### Finding the share of Ba replaced by Sr that gives BaO2 (I4/mmm) a chosen density

This section describes a search: at which share of Ba replaced by Sr does the density of BaO2 (I4/mmm) come to 5.0 g/cm³, within 0.1 g/cm³? The calculations were done with HSE06, using the unnamed code. The choice is limited to 0, 25, 50, 75 and 100 %. Runs at other settings are not possible.

The search begins at 50 %, with a result of 5.2 g/cm³.

This is too high, and one run does not tell us which way to go, so a second run is made at 0 %. It gives 5.7 g/cm³.

The last two points, joined by a straight line, suggest about 70 %. We take the nearest available setting, 75 %, which gives 5.0 g/cm³.

This meets the target of 5.0 g/cm³ within the tolerance, so no further runs are needed.